At which share of In replaced by Sn does In2SbP (R3m) have a lattice parameter a of 4.437 Å, to within 0.003 Å? Calculations with PBEsol in VASP 6.6.1 are used to answer this. We can run the calculations at 0, 7.14, 12.5 and 25 %, and at no other settings.

The first run, at 7.14 %, gives 4.407 Å. That is too low, and one run does not show which way to go, so a second run follows at 12.5 %. It gives 4.412 Å. Since the value moved the right way but fell short, 25 % is tried next, with a result of 4.437 Å. Here the result falls within the tolerance around the target 4.437 Å, and the search ends.